Target: a lattice parameter a of 4.1209 Å for Cu2O (Pn-3m), within 0.0060 Å. I vary the pressure and calculate with rigid-ion Morse, using LAMMPS 22 Jul 2025. My choice is limited to 0, 5, 10, 15 and 20 GPa.

I begin with 10 GPa and get 4.1712 Å.

Current result: too high. Because pressure usually shortens the lattice parameters, the next setting is 20 GPa. It gives 4.1041 Å.

The target sits between the results at 10 GPa and 20 GPa. So I run 15 GPa. Result: 4.1350 Å.

The search ends without a match. 15 GPa and 20 GPa are neighbouring settings whose results bracket 4.1209 Å, yet both miss the tolerance. I keep 15 GPa as the closest, at 4.1350 Å. Interpolating linearly, 4.1209 Å would be reached at about 17.3 GPa.